### Locating the pressure at which AlB7N8 (Imm2) reaches a target lattice parameter c

AlB7N8 (Imm2): the pressure is sought at which the lattice parameter c equals 4.5088 Å within 0.0010 Å. Runs use PBE+D3(BJ) in VASP 6.6.1. Runs are available only at 0, 1.5, 3 and 6 GPa.

The search begins at 0 GPa, with a result of 4.5311 Å. The last result was too high. Given that pressure usually shortens the lattice parameters, 3 GPa is chosen next. It yields 4.5193 Å. By a linear estimate the target lies at about 5.7 GPa. The next run is at the nearest available setting, 6 GPa: 4.5091 Å. The target was 4.5088 Å. This result is within tolerance, and the search stops here.

Runs, in order of execution:

| pressure (GPa) | c (Å) |
|---|---|
| 0 | 4.5311 |
| 3 | 4.5193 |
| 6 | 4.5091 |